We want the pressure at which the lattice parameter a of Al2Ru (I4/mmm) comes to 3.014 Å, give or take 0.004 Å, and we are finding it with LDA in VASP. We can carry out the calculations at 0, 5, 10, 15 and 20 GPa, and at no other settings.

At 0 GPa, the starting point, the result is 3.104 Å.

Our current value is too high, and pressure usually shortens the lattice parameters. That tells us which side to search, so the next setting was 5 GPa, giving 3.079 Å.

Drawing a straight line through the last two results puts the target near 18.0 GPa. We ran the closest available setting, 20 GPa, and got 3.016 Å.

With that inside the tolerance, we can stop. The search used three runs altogether.